# The static permittivity of crystals that contain sodium and the search for a target value

Goal: a static permittivity of 12 ± 2 among 11 crystals that contain sodium. Candidates are calculated one by one (r2SCAN+D3(BJ)-ATM, the unnamed code). Known band gaps of the candidates, from earlier calculations:

| candidate | band gap (eV) |
|---|---|
| NaYO2 (R-3m) | 5.154 |
| NaNbO3 (R3m) | 2.827 |
| NaI (rock salt) | 4.528 |
| NaLi3H4 (Pm-3m) | 4.102 |
| NaF (rock salt) | 7.366 |
| NaCl (rock salt) | 6.064 |
| KNaNb2O6 (R3m) | 2.733 |
| NaBr (rock salt) | 5.062 |
| NaH (rock salt) | 4.449 |
| NaLiH2 (P4/mmm) | 4.336 |
| NaLuSeS (I4_1md) | 2.267 |

In earlier results for crystals that contain sodium, band gaps and static permittivities mostly move in opposite directions, a larger band gap going with a lower static permittivity. This guides the choice. The first run, for KNaNb2O6, gives 61. Too high. Next is NaYO2, whose band gap is larger (5.154 eV). Result: 13. This matches 12 within the tolerance, so this crystal is the one looked for.